The uniaxial stress of Ti2Al3PtRu4 (R3m) should come to 8.7 GPa, within 0.9 GPa. The strain along [0001] under uniaxial stress that achieves this is sought with LDA in SIESTA 5.4.2. Runs are possible only at -3, -1.5, +1.5 and +3 %.

A first calculation at +1.5 % returns 4.2 GPa. Because more stretching needs more tensile stress, a value that is too low calls for a move toward +3 %. There the result is 8.1 GPa. That is within the tolerance of the target, so the search ends.